Which of 12 crystals that contain gallium has a density of 7.497 g/cm³, to within 0.100 g/cm³? The density is calculated for one candidate after another with PET-OMat-S in UPET 0.3.1. The mean atomic mass is already known for each candidate and is listed below.

```
candidate   structure  mean atomic mass (u)
ZrGa8          I4/mmm                    72
Ga2CuO4        spinel                    38
GaTlBi2          P3m1                   173
Al4GaBAs6          Cm                    53
GaBSbN           P3m1                    54
Ga2HgAs2         Cmmm                    98
Ga2CdS4        spinel                    54
AlGa5P6            R3                    47
AlGaIn2As4         Pm                    78
AlGa3InSb5         Pm                    96
ErYGaCd         F-43m                   110
Y4Ga3BN8           Pm                    43
```

Among crystals that contain gallium, a higher mean atomic mass has mostly gone with a higher density in earlier results, and the choice here follows this. The first candidate is Y4Ga3BN8, with a density of 4.813 g/cm³. The value lies below the target. A candidate with a higher mean atomic mass is needed. ErYGaCd, at 110 u, gives 7.534 g/cm³. Here the result is within the tolerance around the target 7.497 g/cm³, so this is the crystal sought.